For ScAlIn4N6 (P3m1), we look for the pressure at which the band gap comes to 0.934 eV, allowing 0.010 eV either way. We use LDA in Quantum ESPRESSO for each calculation. Before these calculations, the crystal structures had been relaxed with a different method, PBEsol. We can only run the calculations at the following settings: 0, 5, 10, 15 and 20 GPa. Values in between are not available.

At 0 GPa, the first calculation gives 0.693 eV. Here is what we know so far: the first run used the end of the range, and its value is too low. The remaining settings all lie on one side of it. Trying 5 GPa next, we get 0.780 eV. With a straight line through the two latest results, we expect the target near 13.9 GPa. The nearest setting we have is 15 GPa, and there we get 0.899 eV. If we draw a straight line through the last two results, it hits the target at about 17.9 GPa. We run the nearest available setting, 20 GPa, and get 0.941 eV. We have hit the target of 0.934 eV closely enough, so no more runs are needed. In total the search took four runs.